Goal: a mean nearest-neighbour distance of 2.0793 Å for Na3BiO4 (I-42m), within 0.0010 Å, by choosing the thickness of a film with (100) faces. Method: r2SCAN, run in the unnamed plane-wave code. Runs are available only at 5.2, 7.9, 10.5 and 13.1 Å.

The search starts at 5.2 Å, which gives 2.0672 Å. The first run used an extreme setting. Its value is too low. Only settings on one side remain. The next run uses 7.9 Å. It gives 2.0796 Å. This meets the target within the tolerance. The search took two runs.